At which strain along [010] under uniaxial stress does the density of SnSeS (C2/m) reach 5.189 g/cm³, within 0.004 g/cm³? We answer this with PET-OMat-S+D3(BJ) calculations in UPET. Only the settings -2, -1, 0, +1 and +2 % can be used.

First run: 0 %, giving 5.222 g/cm³. So far the value is too high. We know that stretching a crystal usually lowers its density. The search therefore moves to +1 % and obtains 5.202 g/cm³. A straight line through the last two runs reaches the target at about +1.6 %. The nearest available setting is +2 %. It gives 5.191 g/cm³. The result meets the target of 5.189 g/cm³ within the tolerance. The search ends after three runs.

The table below lists all runs in the order they were made.

```
strain (%)  density (g/cm³)
0                     5.222
1                     5.202
2                     5.191
```